**Selecting a crystal from crystals of space group I4mm by its formation energy**

The question in this part is which of 11 crystals of space group I4mm has a formation energy of -2.467 eV/atom, within 0.080 eV/atom, where the formation energy is calculated for one candidate at a time with PBE in CP2K.

The table below gives the mean nearest-neighbour distance for each candidate, taken from earlier calculations.

```
candidate   mean nearest-neighbour distance (Å)
ZrHf2Nb2N5                               2.2331
YCu2SiGe                                 2.5329
Hf2TiNb2N5                               2.1816
VMoO5                                    1.8244
ZrMoS5                                   2.3034
Al3NiCu                                  2.5520
ZrPtPb3O7                                2.1723
NbMoO5                                   1.8808
NiPdRuSi6                                2.4076
Sr3HfTiO7                                2.1508
CaHfCuO4                                 2.0419
```

For crystals of space group I4mm, earlier results indicate that a larger mean nearest-neighbour distance usually goes together with a higher formation energy. This helped in deciding which candidate to try. I started with ZrHf2Nb2N5, and its formation energy comes out as -1.564 eV/atom. As this is too high, a crystal with a smaller mean nearest-neighbour distance was needed, so CaHfCuO4 (mean nearest-neighbour distance of 2.0419 Å) came next and gave -2.414 eV/atom. Since this result lies within the tolerance, this crystal is the one being looked for, and the search was complete after two runs.